Calculations with Stillinger-Weber in LAMMPS tell us at which share of Zn replaced by Cd the volume per atom of ZnS (zinc blende) equals 22.226 Å³ within 0.300 Å³. The available runs use 0, 25, 50, 75 and 100 %, and nothing lies in between.

The search begins at 75 %, which gives 23.539 Å³. This is too high, and a single run does not show which way to go. A second run at 25 % gives 21.076 Å³.

A linear estimate from the last two runs puts the target near 48 %. We run the nearest available setting, 50 %, and obtain 22.156 Å³. This lies within the tolerance, so the search stops after three runs.